This section follows a search through 12 crystals of four elements for an effective hole mass of 2.185 mₑ, with a tolerance of 0.100 mₑ, where each candidate was calculated in turn with r2SCAN in the unnamed code.

The following table gathers the band gap of the candidates, taken from earlier calculations.

```
candidate,structure,band gap (eV)
ThPbI2Br4,Cc,3.259
Sc2AlGaN4,I-4,3.196
Li2TaNbO6,R3,4.062
AlIn2AsP2,Cm,1.384
TaNbAg2O6,R3,2.309
SrSc2ZrO6,P4/mmm,1.687
SrSc2TiO6,P4/mmm,0.318
Cd2BiSbO6,R3,2.146
Al6Sb3As2P,Cm,1.060
Mg2Al3GaO8,Cm,4.849
Zr4Ti3SnO16,Pmm2,2.284
Zr4TiSn3O16,Pmm2,2.401
```

Earlier results for crystals of four elements show that those with a larger band gap mostly have a larger effective hole mass, and this guided the choice of candidates.

SrSc2TiO6 is taken first, and its effective hole mass comes to 0.777 mₑ. The value is too low, which points to a crystal with a larger band gap, and Zr4Ti3SnO16, whose band gap is 2.284 eV, yields 2.685 mₑ. From a straight line through the last two results, the target should lie at a band gap of about 1.769 eV. Among the remaining crystals, SrSc2ZrO6, at 1.687 eV, is closest and gives 0.993 mₑ. Drawing a straight line through the last two points gives a band gap of roughly 2.108 eV for the target, and the nearest remaining candidate, Cd2BiSbO6 (2.146 eV), yields 2.188 mₑ. That matches 2.185 mₑ within the tolerance, so this crystal is the one being looked for.